# Screening crystals that contain scandium for a target effective electron mass

Here is how I searched 13 crystals that contain scandium for an effective electron mass of 2.781 mₑ, within 0.100 mₑ. The runs used SCAN in VASP 6.6.1, one candidate at a time. The table lists the band gap of every candidate. These values come from earlier calculations.

```json
[
  {"candidate": "LaMgScO4 (I4mm)", "band gap (eV)": 3.2},
  {"candidate": "Sc3Al3Ga2N8 (Pm)", "band gap (eV)": 3.2},
  {"candidate": "ScAuO2 (R-3m)", "band gap (eV)": 2.0},
  {"candidate": "YSc3InN5 (Imm2)", "band gap (eV)": 1.0},
  {"candidate": "ScAuTe2 (R-3m)", "band gap (eV)": 0.4},
  {"candidate": "CsScF4 (I-4m2)", "band gap (eV)": 7.2},
  {"candidate": "KScF4 (I-4m2)", "band gap (eV)": 6.4},
  {"candidate": "ScIn3O6 (Cm)", "band gap (eV)": 2.4},
  {"candidate": "LuScO3 (R-3c)", "band gap (eV)": 3.5},
  {"candidate": "ScNbO4 (Cmmm)", "band gap (eV)": 2.5},
  {"candidate": "Sc2CdS4 (I-4)", "band gap (eV)": 2.7},
  {"candidate": "Sc2AlGaN4 (I-4)", "band gap (eV)": 3.2},
  {"candidate": "ScBN2 (P-4m2)", "band gap (eV)": 1.0}
]
```

The choice follows a trend seen for crystals that contain scandium: where the band gap is larger, the effective electron mass is mostly larger too.

LaMgScO4 came first, with a result of 0.639 mₑ. That is too low, so I picked a crystal with a larger band gap: CsScF4, at 7.2 eV. It gave 2.829 mₑ. That matches 2.781 mₑ within the tolerance. This is the one. It took two runs.